We want the density of B2SbAs (Cm) to be 5.691 g/cm³, give or take 0.006 g/cm³. The setting we change is the strain along [100] under uniaxial stress. Each run is a PBEsol calculation in VASP. Only a fixed set of settings can be run: 0, +1, +2 and +3 %.

The first run, at 0 %, gives 5.767 g/cm³.

With the value too high, we look to what we know: stretching a crystal usually lowers its density. This points to +1 %, which gives 5.729 g/cm³.

Draw a straight line through the last two results. It hits the target near +2.0 %. We run at +2 %, the closest setting we have, and get 5.690 g/cm³.

Good, that is within the tolerance. No more runs are needed.

For reference, the table collects every run described so far. They appear in the order they were made.

| strain (%) | density (g/cm³) |
|---|---|
| 0 | 5.767 |
| 1 | 5.729 |
| 2 | 5.690 |